### A search among crystals of space group P6/mmm for a chosen volume per atom

Calculations with revPBE in the unnamed code were made, one candidate at a time, to find which of 11 crystals of space group P6/mmm reached a volume per atom of 13.47 Å³, within 1.00 Å³. For all candidates, the mean atomic mass had already been established. It is listed below.

| candidate | mean atomic mass (u) |
|---|---|
| Cs | 132.91 |
| La | 138.91 |
| Ir | 192.22 |
| Si | 28.09 |
| Sc | 44.96 |
| Ru | 101.07 |
| Nb | 92.91 |
| Be | 9.01 |
| V | 50.94 |
| Ge | 72.63 |
| P | 30.97 |

For crystals of space group P6/mmm, a higher mean atomic mass had mostly coincided with a larger volume per atom in earlier results, so candidates were selected with this in mind.

For the first candidate, Ge, the calculation gave a volume per atom of 19.73 Å³.

As the result lay above the target, V was taken next for its lower mean atomic mass of 50.94 u, and it gave 13.92 Å³.

The search therefore ended with this crystal, which came within the tolerance of the target.